Runs in Quantum ESPRESSO with PBEsol are used to find the pressure at which the density of Mg2Ge (antifluorite) comes to 3.36 g/cm³, to within 0.01 g/cm³. Calculations are limited to 0, 1.5, 3 and 4.5 GPa.

Starting at 0 GPa, the value comes out at 3.13 g/cm³. 1.5 GPa is tried next because the value so far is too low and pressure raises the density. The result is 3.21 g/cm³.

A straight line through the two latest points meets the target at roughly 4.3 GPa. Next is 4.5 GPa, the nearest available, giving 3.36 g/cm³. This is close enough, and the search ends.